We now ask which of 11 crystals that contain indium has an effective electron mass of 0.04 mₑ, within 0.01 mₑ. The effective electron mass is calculated with LDA in SIESTA, one candidate at a time. The crystal structures were not relaxed with the same method. That step had already been done with r2SCAN.

From earlier calculations, the band gap of each candidate is already known. The values are listed below.

```
candidate       structure  band gap (eV)
AlIn2BN4               Pm            1.1
ZrIn2PbO6             R32            1.7
ScAl2In3N6             C2            1.7
AlIn5As2P4           P3m1            0.4
YSc2AlInN5           Imm2            0.6
NaIn2AgSe4             Pc            0.4
ScAl3In4N8             Pm            1.2
Y6ScInN8             P2/m            0.4
InHO2              Pmn2_1            1.8
Al5Ga3In4As6P6         P1            0.6
Ga5InP6              P3m1            1.1
```

Among crystals that contain indium, a larger band gap has mostly gone together with a larger effective electron mass in earlier results. This helps us decide which candidate to try next.

The calculation for AlIn2BN4 comes first and gives 0.21 mₑ. This is too high, so we turn to a crystal with a smaller band gap: YSc2AlInN5, whose band gap is 0.6 eV. It gives 0.30 mₑ. The calculation for YSc2AlInN5 moved away from the target. This shows that the band gap is not the only thing that counts, and we continue. Since the value is too high, the next candidate should have a smaller band gap. We take AlIn5As2P4, with 0.4 eV, which gives 0.04 mₑ. This crystal is the one we were looking for, so the search ends here.